The target is a minimum direct gap of 0.73 eV, with a tolerance of 0.06 eV, and the candidates are 14 crystals of space group R3m. Their minimum direct gap is calculated one by one with r2SCAN in VASP 6.6.1. Structural relaxation had been carried out with PBE+D3(BJ) before the properties were calculated. Each candidate's mean atomic mass is known from the outset and is listed below.

| candidate | mean atomic mass (u) |
|---|---|
| ZnCdAsI | 95 |
| YAlO3 | 33 |
| BiSb3Te6 | 134 |
| K4PbCS | 58 |
| InSbTeSe2 | 104 |
| ZnSnTeSe | 98 |
| BiSbTe3 | 143 |
| WTeS | 114 |
| Bi3SbTe6 | 151 |
| BiSbSe3 | 114 |
| BiSbS3 | 85 |
| Ga4TeSeS2 | 69 |
| BiSbTe2S | 124 |
| K4PbSeC | 65 |

Among crystals of space group R3m, earlier results show that those with a higher mean atomic mass mostly have a smaller minimum direct gap. This trend guided the choice of candidates.

The first calculation is made for BiSbSe3 and gives 0.15 eV.

This is too low, so a crystal with a lower mean atomic mass is tried next: BiSbS3, whose mean atomic mass is 85 u. It gives 0.58 eV.

By a linear estimate from the last two runs, the target lies at a mean atomic mass of about 75 u. The calculation for the nearest remaining candidate, Ga4TeSeS2 with 69 u, gives 0.74 eV.

With this result the search is complete: this crystal is the one that was looked for, and it took three runs to find it.